Finding the biaxial strain in the (0001) plane that gives TiAg3 (P6_3/mmc) a chosen in-plane stress

The question is which biaxial strain in the (0001) plane gives TiAg3 (P6_3/mmc) an in-plane stress of 1.760 GPa, with a tolerance of 0.400 GPa. Runs with PBEsol in the unnamed code settle it. The setting must come from the list -2, -1, +1 and +2 %, as these are the only values at which a run is possible.

We begin at -1 % and obtain -2.300 GPa. So far the value is too low. Given that more stretching needs more tensile stress, the search turns to +2 %, where the calculation yields 3.724 GPa. A straight line through the two latest runs meets the target near +1.0 %. The closest setting on offer is +1 %. It returns 1.998 GPa. This lies within the tolerance, and the search ends after three runs.